The search ran over 11 crystals that contain hydrogen, looking for a band gap of 3.8 eV within 0.1 eV. Candidates were calculated one after another with PBE in VASP.

The table below gave the formation energy for every candidate, taken from earlier calculations.

| candidate | structure | formation energy (eV/atom) |
|---|---|---|
| K2OsH5Br | I4mm | -0.2121 |
| InHO | Fddd | -0.6904 |
| MnH4BrClO2 | Cm | -1.0268 |
| Cr2PbAs2H2O10 | C2/m | -1.4252 |
| ScH2Cl | P6/mmm | -0.9577 |
| K2FeAgH6 | P4/mmm | 0.0343 |
| Li2PH2Cl | Pm | -0.6350 |
| BaTiH2Se2 | Pmm2 | -0.8384 |
| MoPbH2O6 | R-3 | -1.0456 |
| ZrMoH2O6 | R-3 | -1.7865 |
| Ba4H3Cl4F | I-42m | -2.0076 |

The choice was guided by earlier results for crystals that contain hydrogen, where those with a higher formation energy mostly had a smaller band gap.

Our first calculation was for MnH4BrClO2 and gave a band gap of 1.9 eV. Since the result was below the target, we moved to a lower formation energy and took Ba4H3Cl4F (-2.0076 eV/atom), which gave 3.8 eV. This was the crystal we wanted, so we stopped there.